For TiPbSO2 (P4mm), we look for the pressure giving a density of 6.101 g/cm³, accepting results within 0.070 g/cm³. The calculations use PBE in CP2K. The workflow supports runs at the following settings only: 0, 5, 10 and 20 GPa.

Starting at 5 GPa gives a value of 6.462 g/cm³.

Because pressure raises the density and the current value is too high, the workflow selects 0 GPa as the next setting. It returns 6.109 g/cm³. As this falls within the tolerance, the search is complete after two runs.